Calculations with PBEsol in the unnamed plane-wave code were used to determine at which biaxial strain in the (100) plane the mean nearest-neighbour distance of TiNbV2O8 (Cmmm) comes to 1.9620 Å, within 0.0020 Å. Runs are available at -1.2, 0, +1.2 and +2.4 % and at no other settings, which means the setting in question can only be one of these.

The search begins at 0 %, where the result is 1.9411 Å. It is known that stretching a crystal usually moves its atoms apart. With the current value too low, this pointed the search toward +2.4 %, and the run there gave 1.9607 Å. This lies within the tolerance, so the search ends here after two runs.